### Target electron affinity of MgZn3Te2S2 (P3m1) reached through the thickness of a film with (11-20) faces

For MgZn3Te2S2 (P3m1), the thickness of a film with (11-20) faces giving an electron affinity of 3.284 eV (within 0.030 eV) is determined by a series of PBE runs in SIESTA 5.4.2. Calculations are available for 4.2, 6.3, 8.3 and 10.4 Å only.

At 10.4 Å, the first run yields 3.354 eV. The first run was made at the extreme setting and gave a value that is too high, so only settings on one side remain. The next run, at 6.3 Å, gives 3.128 eV.

The target is enclosed by the runs at 6.3 Å and 10.4 Å. The setting 8.3 Å, between them, is therefore tried, giving 3.270 eV. The target is thus met within the tolerance after three runs.